**Target density of NaBiBr2F2 (P4mm): search over the biaxial strain in the (001) plane**

This search seeks the biaxial strain in the (001) plane for which the density of NaBiBr2F2 (P4mm) equals 6.110 g/cm³ within 0.007 g/cm³. All runs are PBEsol calculations in SIESTA 5.4.2. Only the settings -1, 0, +1 and +2 % are available for calculation.

At 0 %, the first run yields 6.158 g/cm³. The last result was too high. The relevant physical fact is that stretching a crystal usually lowers its density. Accordingly, +1 % was chosen next. This run gave 6.109 g/cm³. The target is met within the tolerance. The search ends with this run. Interpolating between the runs, the exact target of 6.110 g/cm³ lies at about +0.98 %.